For Si3GeSn2 (P3m1), the question is which share of Si replaced by Pb brings the lattice parameter a to 4.40 Å, within 0.03 Å. Runs with PBEsol in VASP 6.6.1 settle it. Calculations are available only at the following settings: 0, 33.3, 66.7 and 100 %.

We begin at 100 % and obtain 4.66 Å. The first run used a setting at one end of the available range, and its value came out too high. Only the settings on one side of it therefore remain, and the next is 33.3 %, which gives 4.31 Å. Since the target falls between the results at 33.3 % and 100 %, we choose 66.7 %, which lies between them, and obtain 4.46 Å. Here the search finds no suitable setting. The target of 4.40 Å falls between the results for 33.3 % and 66.7 %, yet both miss it by more than the tolerance. The best available choice is 66.7 %, with 4.46 Å. Linear interpolation between the two results suggests the target would be met at about 53 %.